For BeCu (CsCl type) we set out to find the share of Be replaced by Zn at which its mean nearest-neighbour distance reaches 2.31 Å, within 0.01 Å, by calculation with PET-OMAD-S in UPET 0.3.1. The calculations could only be carried out at 0, 33.3, 66.7 and 100 %, so the answer has to be read from these settings.

We began at 66.7 % and obtained 2.42 Å. Since the value was above the target and one run alone gave no indication of direction, we tried 0 % next and obtained 2.31 Å. This lies within the tolerance, so the search ended here after two runs.